The aim is to find the biaxial strain in the (10-10) plane that brings the minimum direct gap of Mg2SiSnO6 (R3) to 3.473 eV within 0.010 eV, using PBE calculations performed in VASP. The available runs are restricted to the settings 0, +0.75, +1.5 and +2.25 %.

Starting at +0.75 %, the calculation returns 3.413 eV. This is below the target, and a single run does not show in which direction to move. A second run is therefore made at +2.25 %. It gives 3.266 eV. Drawing a straight line through the two most recent results gives about +0.14 % for the target. The run at 0 %, the nearest available setting, gives 3.471 eV. This lies within the tolerance, and the search is complete after three runs.

All calculations are collected in the following table, in order of execution.

| strain (%) | minimum direct gap (eV) |
|---|---|
| 0.75 | 3.413 |
| 2.25 | 3.266 |
| 0 | 3.471 |